The target is a minimum direct gap of 4.830 eV, with a tolerance of 0.100 eV, among 10 crystals of four elements. Each candidate is calculated in turn with PBE0@PBE in GPAW. These calculations start from structures that had already been relaxed with PBEsol.

Below, each candidate is shown with its mean atomic mass, which is available in advance.

```
candidate   structure  mean atomic mass (u)
Zr2HfSiO8          Pm                    43
AlInAsP          Pmm2                    62
Al2InSb2As      I-4m2                    81
Al2GaInS6          R3                    43
Ba2ZrPbO6      P4/mmm                    67
ZrGa2PbO6         R32                    53
LiNb2HO6           R3                    29
Cd4Pb4SeS7         Cm                    99
Rb2TaNbO6        Pmm2                    54
SrSn2PbO6       I-42m                    63
```

Among crystals of four elements, a higher mean atomic mass has mostly gone with a smaller minimum direct gap in earlier results, and the search uses this as a guide.

1. First in line is Al2InSb2As, with a minimum direct gap of 1.605 eV.
2. The result falls short of the target. Moving to a lower mean atomic mass, the next candidate is Zr2HfSiO8 (43 u), which gives 5.520 eV.
3. Following a straight line through the previous two results, a mean atomic mass of about 50 u should hit the target. The candidate nearest to that is ZrGa2PbO6 (53 u), giving 4.872 eV.

This crystal is the one that was looked for, found after three runs.